Here is how I searched the 11 crystals of three elements for one with an effective electron mass of 0.215 mₑ, to within 0.010 mₑ. Each effective electron mass was calculated separately with rSCAN in VASP.

From earlier calculations, the band gap of each candidate is already known, as the table below shows.

| candidate | band gap (eV) |
|---|---|
| HfNF (half-Heusler) | 4.41 |
| AlIn2N3 (P3m1) | 0.74 |
| ZrGeO4 (Cmmm) | 1.92 |
| ZrSnO3 (P4mm) | 1.57 |
| YSc2N3 (P-3m1) | 0.35 |
| CdPbS2 (P3m1) | 1.44 |
| Cd4HgSe5 (I-4m2) | 0.60 |
| ScAlN2 (R-3m) | 1.13 |
| ZnSiN2 (P3m1) | 1.21 |
| ScInO3 (C2/m) | 3.54 |
| MgPbP2 (I-42d) | 0.74 |

Among crystals of three elements, a larger band gap has mostly gone with a larger effective electron mass in earlier results, which helped decide which candidate to try.

The search began with ZrSnO3, at 0.339 mₑ. To bring the value down, the next candidate needed a smaller band gap, so I took ScAlN2 (1.13 eV), which gave 0.383 mₑ. Against expectation, the value for ScAlN2 drifted away from the target, a sign that the band gap is not all that matters. I went on searching. Since the result was above the target, I moved to YSc2N3, with a smaller band gap of 0.35 eV, and got 0.221 mₑ. That matches 0.215 mₑ, so this crystal is the one the search was after.